Search among crystals of space group Pm for a target minimum optical phonon frequency

I looked among 13 crystals of space group Pm for a minimum optical phonon frequency of 112.4 cm⁻¹, within 4.0 cm⁻¹. The minimum optical phonon frequency was calculated for one candidate after another, with PET-OMat-S in UPET 0.3.1. The following table shows, for every candidate, the bulk modulus known from earlier calculations.

| candidate | bulk modulus (GPa) |
|---|---|
| Co6Pd2Si7Ge | 171.65 |
| Hf2Nb2CN3 | 254.58 |
| Al3BP2N2 | 134.30 |
| Al4Ga4AsN7 | 149.81 |
| Fe9NiPdPt | 141.92 |
| Nb2FeCoS2 | 136.10 |
| Cu3AgAs4S4 | 61.47 |
| ZrTi6PtSi8 | 137.50 |
| AlIn2AsN2 | 85.45 |
| Pd8Si3Ge | 161.57 |
| NiOs3Sb3As5 | 130.05 |
| Zr3HfSi4 | 140.72 |
| ZrNb3Si4 | 173.23 |

For crystals of space group Pm, earlier results indicate that a higher bulk modulus mostly goes with a higher minimum optical phonon frequency, and I chose the candidates with this in mind.

A first run for Pd8Si3Ge gives 59.5 cm⁻¹. That is too low, so I turned next to a crystal with a higher bulk modulus: Hf2Nb2CN3, whose bulk modulus is 254.58 GPa. It gives 109.7 cm⁻¹. This is the crystal sought, with a value that matches 112.4 cm⁻¹ within the tolerance.